Search across crystals that contain sodium for a given band gap

The aim is to find, among 14 crystals that contain sodium, one with a band gap of 1.41 eV within 0.10 eV. Candidates are calculated one by one using PBE in VASP. For reference, the table below lists the formation energy of every candidate, taken from earlier calculations.

```
candidate              formation energy (eV/atom)
Na2CoNiAs2 (P-4m2)                        -0.3444
Na2TeO4 (Fddd)                            -1.3692
Na3YZnSe4 (P-43m)                         -0.9701
NaSb (Fd-3m)                              -0.1461
Na3CaYSe4 (P-43m)                         -1.2758
Na3PtO2 (P4_2/mnm)                        -0.9661
BaNaHfBiO6 (P4_2/mmc)                     -2.2332
NaLaMgMoO6 (F-43m)                        -2.5119
CsRbNa4B2O6 (Pmm2)                        -1.9565
BaNaGa2InP4 (P-42m)                       -0.1752
NaSc3HgAs4 (P-43m)                        -0.5250
Na3CuI4 (P-43m)                           -1.0346
Na2NbAuO4 (P-6m2)                         -1.5010
Na2SbH2Br (Pm)                            -0.4702
```

The choice of candidate is guided by earlier results for crystals that contain sodium: in these, the formation energy and band gap mostly move in opposite directions, so a higher formation energy points to a smaller band gap.

1. We begin with NaSc3HgAs4, which gives 0.59 eV.
2. As the value falls short of the target, a crystal with a lower formation energy is chosen next. This is Na3CuI4, at -1.0346 eV/atom, and the result is 2.15 eV.
3. From the last two results, a linear estimate places the target at about -0.7929 eV/atom in formation energy. Among those left, Na3PtO2 is nearest, with -0.9661 eV/atom, and returns 0.00 eV.
4. The last result is short of the target, so the search moves to Na3YZnSe4, which has a lower formation energy (-0.9701 eV/atom). It returns 1.40 eV.

As this falls within the tolerance, the search ends with this crystal after four runs.